# Biaxial strain in the (0001) plane needed for a chosen volume per atom in Li8HfO6 (R-3)

This search uses PBEsol in Quantum ESPRESSO to find out at which biaxial strain in the (0001) plane the volume per atom of Li8HfO6 (R-3) comes to 8.659 Å³, within 0.010 Å³. The available settings are limited to -0.8, 0, +0.8 and +1.6 %.

First up is 0 %, giving 8.753 Å³. The value so far is too high. Since stretching a crystal usually gives it more volume, the next run uses −0.8 %, which gives 8.653 Å³. That is within tolerance of the target, so the search stops here after two runs. To hit 8.659 Å³ exactly, interpolation between the runs suggests about −0.752 %.